Which of 9 zinc vacancies has a defect formation energy of 2.1 eV, to within 0.2 eV? The defect formation energy is calculated for one candidate at a time, with PBEsol in the unnamed plane-wave code. Earlier calculations have already provided the outward shift of the neighbours for all the candidates, which are listed here.

| candidate | crystal structure | defect | mean outward shift of neighbours (Å) |
|---|---|---|---|
| ZnCu7 | P2/m | Zn vacancy, cell of 31 atoms | 0.0 |
| ZnGa2O4 | spinel | Zn vacancy, cell of 27 atoms | 0.1 |
| Zn6TeSeS4 | P3m1 | Zn vacancy (site 3 of 6), cell of 35 atoms | -0.1 |
| Mg2Zn3CdO6 | R3 | Zn vacancy, cell of 23 atoms | 0.5 |
| MgZn6Te7 | R3m | Zn vacancy (site 5 of 6), cell of 41 atoms | -0.2 |
| La2MgZn3Al4 | P-4m2 | Zn vacancy (4-fold site), cell of 29 atoms | 0.0 |
| LiZn3CdPt3 | P-4m2 | Zn vacancy (next to 4 Cd, 4 Pt and 4 Zn), cell of 31 atoms | -0.1 |
| NaScZn4As4 | P2/m | Zn vacancy (7-fold site), cell of 29 atoms | -0.1 |
| MgZn3F8 | Immm | Zn vacancy (site 1 of 2), cell of 35 atoms | 0.1 |

For zinc vacancies, previous calculations suggest that the outward shift of the neighbours and the defect formation energy tend to rise together. We choose the next candidate on that basis.

The search begins with the Zn vacancy in NaScZn4As4, for which the result is 1.3 eV. Since the value is too low, we try the Zn vacancy in La2MgZn3Al4, whose outward shift of the neighbours is larger at 0.0 Å. The result is 2.2 eV. The target of 2.1 eV is met within the tolerance, so this is the crystal we wanted.